## Dependence of the volume per atom of TaC (rock salt) on biaxial strain in the (001) plane

This experiment determines, with PBEsol in the unnamed plane-wave code, the biaxial strain in the (001) plane at which TaC (rock salt) has a volume per atom within 0.02 Å³ of 10.81 Å³. Calculations can be carried out at the following settings only: -0.8, 0, +0.8 and +1.6 %.

The first run is made at 0 % and gives 10.94 Å³.

The current result is too high. It is known that stretching a crystal usually gives it more volume, so the search moves to -0.8 %, where the value is 10.80 Å³. This is within the tolerance, and the search ends.